For HfSiC2 (P3m1), the strain normal to the plane should come to −1.326 %, within 0.100 %. Calculations with PET-MAD-S 1.6 in UPET 0.3.1 determine the biaxial strain in the (0001) plane needed. Calculations are available only at the following settings: -3, -1.5, +1.5 and +3 %.

We start at −1.5 % and obtain 0.613 %. So far the result is too high. It is known that a crystal that is stretched in a plane usually gets thinner across it. The search therefore continues with +3 % and obtains −1.260 %. The run at +3 % gives −1.260 %, which meets the target. That ends the search after two runs.